Sought here is the biaxial strain in the (001) plane at which GeO2 (rutile) attains a density of 6.07 g/cm³, within 0.01 g/cm³, as calculated with r2SCAN in VASP. For this search, the permitted settings are 0, +0.5, +1 and +1.5 % and no others.

The search begins at +1.5 %, which gives 6.03 g/cm³. Because stretching a crystal usually lowers its density, a value that is too low calls for a move toward +1 %. The run there gives 6.07 g/cm³. That is close enough to 6.07 g/cm³, so the search stops after two runs.